The shortest interatomic distance of ScAl3 (Cu3Au type) as a function of shear strain ε_xy: search for the target value

For ScAl3 (Cu3Au type), the shear strain ε_xy giving a shortest interatomic distance of 2.837 Å within 0.002 Å is located with PBEsol calculations in the unnamed plane-wave code. Only 0, +0.33, +0.67, +1, +1.33, +1.67 and +2 % are supported as settings for new runs.

At +1.33 %, a value of 2.841 Å is obtained.

Since the result is too high and one run does not show the direction, +1 % is tried next. The result is 2.851 Å.

Going the other way, a run at +1.67 % gives 2.832 Å.

The search ends without a match. The results for +1.33 % and +1.67 %, which are adjacent settings, bracket 2.837 Å, yet both fall outside the tolerance. +1.33 % comes closest, at 2.841 Å. Linear interpolation places the target at roughly +1.48 %.

Listed below are all of the runs mentioned, in the order in which they were performed.

<table>
<tr><th>strain (%)</th><th>shortest distance (Å)</th></tr>
<tr><td>1.33</td><td>2.841</td></tr>
<tr><td>1</td><td>2.851</td></tr>
<tr><td>1.67</td><td>2.832</td></tr>
</table>